Among 8 films that contain lead, you look for an electron affinity of 4.224 eV, with a tolerance of 0.030 eV. The calculations run one by one in GPAW with PBEsol. For each candidate we already know the band gap from previous calculations, as the table shows.

\begin{tabular}{lrrr}
\hline
candidate & crystal structure & film & band gap (eV) \\
\hline
PbCl2(100) & Pnma & 11.3 Å & 2.8 \\
Pb2O3(010) & Cmcm & 11.1 Å & 1.2 \\
CdPb2S3(100) & Immm & 8.0 Å & 1.2 \\
PbSe(001) & rock salt & 9.1 Å & 0.6 \\
SnPbTeS(11-20) & R3m & 4.3 Å & 1.2 \\
SnPb2TeSe2(100) & Immm & 4.3 Å & 0.5 \\
Ge2SnPb3Te6(110) & – & 10 Å, Ge at the surface & 0.4 \\
PbBr2(100) & rutile & 17.6 Å & 2.5 \\
\hline
\end{tabular}

The choice follows a trend from earlier results for films that contain lead. Where the band gap is larger, the electron affinity is mostly smaller. The first candidate is PbSe(001), and its electron affinity comes out as 3.788 eV. Since the value falls short of the target, Ge2SnPb3Te6(110) comes next, with a smaller band gap of 0.4 eV. It gives 4.213 eV. The value is close enough to 4.224 eV, so this crystal is the answer.